**A search of crystals that contain gallium for a prescribed band gap**

Calculations with PBE0@PBE in GPAW are used to find, among 14 crystals that contain gallium, one with a band gap of 2.17 eV within 0.06 eV. Each calculation treats a single candidate. The crystal structures had previously been relaxed with r2SCAN+D3(BJ). The mean atomic mass of each candidate is already known and is listed in the following table.

| candidate | structure | mean atomic mass (u) |
|---|---|---|
| GaInSe2 | P3m1 | 85.6 |
| Ga8Te3Se3S2 | Pm | 77.6 |
| AlGa2In5Te3Se5 | Pm | 94.9 |
| GaTe | C2/m | 98.7 |
| GaIn3Se4 | P3m1 | 91.3 |
| Ga4SeS3 | Cm | 56.8 |
| Ga4Te3Se | P3m1 | 92.6 |
| Ga5InTe6 | Cm | 102.4 |
| GaIn5Te3Se3 | Cm | 105.3 |
| Ga2InTeSe2 | Cm | 90.0 |
| GaIn3TeSe3 | Pm | 97.3 |
| Ga2In6Te3Se5 | Pm | 100.4 |
| GaInSeS | R3m | 73.9 |
| GaS | P6_3/mmc | 50.9 |

Earlier results for crystals that contain gallium show that those with a higher mean atomic mass mostly have a smaller band gap. This guides the choice of the next candidate.

Ga5InTe6 is calculated first and gives 1.55 eV. Being below the target, the result points to a crystal with a lower mean atomic mass. For GaInSe2, with 85.6 u, the calculation gives 1.81 eV. A linear estimate from the last two results puts the target near a mean atomic mass of 62.3 u. The closest remaining candidate is Ga4SeS3, with 56.8 u, which yields 2.91 eV. A straight line through the two latest results reaches the target at a mean atomic mass near 76.2 u. With 77.6 u, Ga8Te3Se3S2 is the nearest remaining candidate and gives 2.04 eV. A straight line through the last two results places the target at a mean atomic mass of about 74.5 u. Of the remaining candidates, GaInSeS comes nearest (73.9 u), and it gives 2.16 eV. Since this crystal matches the target of 2.17 eV, the search concludes with it.